Target: a minimum direct gap of 2.61 eV, within 0.10 eV, among 17 crystals of three elements. Each candidate is calculated separately with PBEsol+SOC in GPAW. The crystal structures were relaxed with PBEsol beforehand. Each candidate's mean atomic mass is already available. The list:

| candidate | structure | mean atomic mass (u) |
|---|---|---|
| Mg2SeS | P3m1 | 39.9 |
| Si3SnC4 | P-43m | 31.4 |
| InBN2 | P3m1 | 38.4 |
| KSnP | P6_3mc | 62.9 |
| GaAlP2 | R3m | 39.7 |
| Al2GaP3 | Imm2 | 36.1 |
| VCu3Te4 | P-43m | 94.0 |
| RbCaAs | P4/nmm | 66.8 |
| ZnCd3S4 | P-43m | 66.4 |
| ZnCd3Se4 | Pm | 89.8 |
| TiGeO4 | I-4m2 | 30.7 |
| YNiSb | half-Heusler | 89.8 |
| Rb2PdC2 | P-3m1 | 60.3 |
| Cd4SeS3 | P3m1 | 78.1 |
| Al2InP3 | Imm2 | 43.6 |
| AlBN2 | P3m1 | 16.5 |
| GaBN2 | P3m1 | 27.1 |

The choice leans on earlier results for crystals of three elements, where a higher mean atomic mass has mostly meant a smaller minimum direct gap.

Candidate 1 is RbCaAs, with a minimum direct gap of 1.45 eV. That's too low, so next is a crystal with a lower mean atomic mass: Al2InP3, at 43.6 u. It gives 1.55 eV. Too low. Going to a lower mean atomic mass, I picked GaBN2 (27.1 u), which gives 3.38 eV. A linear estimate from the two most recent results suggests a mean atomic mass of approximately 34.0 u. The nearest remaining candidate is Al2GaP3, with 36.1 u, which yields 1.78 eV. A straight line through the last two results puts the target at a mean atomic mass of about 31.4 u. Among the remaining candidates, Si3SnC4 comes nearest, at 31.4 u. It gives 1.73 eV. Against the rule of thumb, Si3SnC4 moved away from the target. Mean atomic mass is a guide, not the whole story. To raise the value, TiGeO4 was calculated next, its mean atomic mass being 30.7 u and thus lower. The result was 2.65 eV. That matches the target of 2.61 eV, and the search is done after six runs.